Question: at which biaxial strain in the (001) plane does the volume per atom of Zn6Te3Se2S (Pm) reach 25.971 Å³, within 0.090 Å³? Answered by calculations with Stillinger-Weber in LAMMPS. Settings that can be run are limited to -3, -1.5, 0, +1.5 and +3 %.

The first calculation, at 0 %, yields 25.112 Å³. With the value too low, +3 % is taken next, since stretching a crystal usually gives it more volume. Obtained: 26.010 Å³. The target was 25.971 Å³, and this result is within tolerance. Done. For exactly 25.971 Å³, interpolation gives about +2.87 %.